## ZnS (zinc blende): the thickness of a film with (110) faces required for a prescribed band gap

The aim was to find the thickness of a film with (110) faces that brings the band gap of ZnS (zinc blende) to 2.83 eV, within a tolerance of 0.03 eV, on the basis of PBEsol calculations carried out in Quantum ESPRESSO 7.5. Runs can be carried out only at 3.8, 7.6, 11.4 and 15.1 Å, with no intermediate settings.

The first run, at 11.4 Å, gives 2.35 eV. As the value falls short of the target and one run alone gives no indication of direction, we tried 15.1 Å next and obtained 2.29 eV. The direction proved wrong, so we continued at 7.6 Å, on the opposite side, where the result is 2.47 eV. This moves toward the target without reaching it, and the next run, further on at 3.8 Å, yields 2.83 eV. Since this is within the tolerance, the search is complete after four runs.